This search asks which biaxial strain in the (001) plane gives Zr2HfGeO8 (I-4) a strain normal to the plane of -0.72 %, within 0.08 %. The calculations are done with MACE-MPA-0 in MACE. Runs can be done at -1, -0.5, +0.5 and +1 %, but not at any setting in between or beyond.

The first run, at +0.5 %, gives -0.37 %. Physics helps here: a crystal that is stretched in a plane usually gets thinner across it. As the current value is too high, we move to +1 %. The result is -0.74 %. This lies within the tolerance, and we stop here after two runs.